Finding a target Debye temperature among crystals that contain arsenic

This section looks for a Debye temperature of 276 K, within 6 K, among 11 crystals that contain arsenic. We compute the Debye temperature of each candidate separately, with MACE-MPA-0 in MACE 0.3.16. Earlier calculations provide the mean nearest-neighbour distance for each candidate, as listed in the table.

```
candidate,mean nearest-neighbour distance (Å)
In3As2P (Imm2),2.6113
MgSiAsP (I2_12_12_1),2.3707
Al2Ga4AsP5 (P1),2.3902
SrMgCuAs2 (P3m1),2.7037
In4SbAsP2 (P-4m2),2.6463
BaSrCd4As4 (P-3m1),2.8727
K5Sr2As3 (I4/mmm),3.3642
AlGa2In3As4P2 (C222),2.5013
RbMg4As2P (P4/mmm),2.7803
Hf4BiAsP2 (P-6m2),2.6450
AlGa3InSbAs4 (Cm),2.5217
```

For crystals that contain arsenic, a larger mean nearest-neighbour distance mostly goes with a lower Debye temperature. The search uses this trend to pick candidates. We start with In4SbAsP2. The calculated Debye temperature is 222 K. Too low. The next candidate should have a smaller mean nearest-neighbour distance. Al2Ga4AsP5, at 2.3902 Å, gives 406 K. The last two results suggest, on a straight line, a mean nearest-neighbour distance of about 2.5711 Å. So In3As2P comes next, with 2.6113 Å. It gives 235 K. By a straight line through the last two results, the target needs a mean nearest-neighbour distance of about 2.5583 Å. We pick AlGa3InSbAs4, whose mean nearest-neighbour distance of 2.5217 Å is closest. It gives 262 K. From the last two results, a linear estimate gives a mean nearest-neighbour distance of about 2.4752 Å. Among the remaining crystals, AlGa2In3As4P2 is nearest, at 2.5013 Å. The calculation gives 273 K. AlGa2In3As4P2 gives 273 K, which meets the target of 276 K.